Biaxial strain in the (10-10) plane and the mean nearest-neighbour distance of CdSe (wurtzite)

At which biaxial strain in the (10-10) plane does the mean nearest-neighbour distance of CdSe (wurtzite) come to 2.607 Å, within 0.001 Å? The question is addressed by calculations with LDA, carried out in CP2K 2026.2. Because the runs were restricted to -2, -1, 0, +1 and +2 %, intermediate settings are not considered here.

At +1 %, the initial calculation yields 2.618 Å. It is known that stretching a crystal usually moves its atoms apart. With the current value too high, the search therefore continues at 0 %, where the result is 2.615 Å. The last two runs, joined by a straight line, point to roughly -2.7 %. Since -2 % is the nearest setting available, it is calculated next and gives 2.600 Å. According to a linear estimate from the last two runs, the target lies at about -1.1 %. A run at the nearest available setting, -1 %, gives 2.607 Å. With this value inside the tolerance, no further runs are needed.